**Finding the biaxial strain in the (001) plane at which NaZnF3 (Pnma) reaches a target density**

We look for the biaxial strain in the (001) plane that brings the density of NaZnF3 (Pnma) to 4.064 g/cm³ (tolerance 0.010 g/cm³), using PBEsol in GPAW. Runs are possible only at -3, -1.5, 0, +1.5 and +3 %.

A run at -3 % opens the search with 4.253 g/cm³. Because stretching a crystal usually lowers its density, a value that is too high calls for a step toward -1.5 %. That run yields 4.185 g/cm³.

The last two runs, joined by a straight line, point to about +1.2 %. The next run, at +1.5 %, the nearest available setting, gives 4.060 g/cm³. This lies within the tolerance, so the search ends after three runs.

The table below lists all runs in the order in which they were made.

```json
[
  {"strain (%)": -3, "density (g/cm³)": 4.253},
  {"strain (%)": -1.5, "density (g/cm³)": 4.185},
  {"strain (%)": 1.5, "density (g/cm³)": 4.060}
]
```